HISS calculations in the unnamed code, one candidate at a time, seek an ionisation energy of 7.84 eV (within 0.10 eV) among 12 films with (100) faces. The crystal structures were relaxed beforehand with HSE06.

The table lists the band gap of each candidate, as obtained in earlier calculations.

```
candidate        crystal structure    film  band gap (eV)
Pb3O4(100)                    Pbam  10.2 Å          2.787
Zn3Hg2Se5(100)                Imm2   6.2 Å          2.504
SrS3(100)                     Aea2   6.7 Å          2.747
CdHg2Se2S(100)              Cmc2_1  12.8 Å          1.858
Cd2SiSnP4(100)                 I-4  11.5 Å          1.712
Sr2MgSb2(100)               Cmc2_1   7.1 Å          0.885
InAg2BS4(100)                  I-4  13.9 Å          2.778
Mg2ZnCdSe4(100)              I-42m   5.9 Å          1.980
AlAgHg2S4(100)               I-42m  11.5 Å          2.708
Ga2O3(100)                    Pbcn   3.7 Å          4.454
Sn2Te5(100)                   C2/m  11.7 Å          1.527
TeO2(100)               P2_12_12_1   8.6 Å          4.322
```

Earlier results for films with (100) faces show that a larger band gap mostly goes with a higher ionisation energy. This guides the choice among the candidates.

The search starts with Sr2MgSb2(100), whose ionisation energy comes out as 4.12 eV.

Since the value is too low, the search moves to a larger band gap: TeO2(100) (4.322 eV), giving 7.89 eV.

The value falls inside the tolerance, so the search stops with this crystal.